This section seeks the biaxial strain in the (110) plane for which GaN (zinc blende) attains a minimum direct gap of 1.03 eV, allowing a deviation of 0.03 eV. The minimum direct gap is calculated with rev-vdW-DF2 using CP2K. Runs were possible at 0, +1, +2 and +3 % only, and the discussion below is confined to these settings.

The first calculation, at +2 %, gives 1.10 eV. As the value exceeds the target and the direction of change is not yet known, a second run is carried out at 0 %. It gives 1.42 eV.

The value moved away from the target, so the next calculation is made on the opposite side, at +3 %. It gives 0.93 eV. A linear interpolation between the results for +2 % and +3 % suggests that the target of 1.03 eV would be reached at approximately +2.4 %. These two settings are neighbours, however, and neither yields a result within the tolerance, so the search ends without a match. The closer of them is +2 %, with 1.10 eV.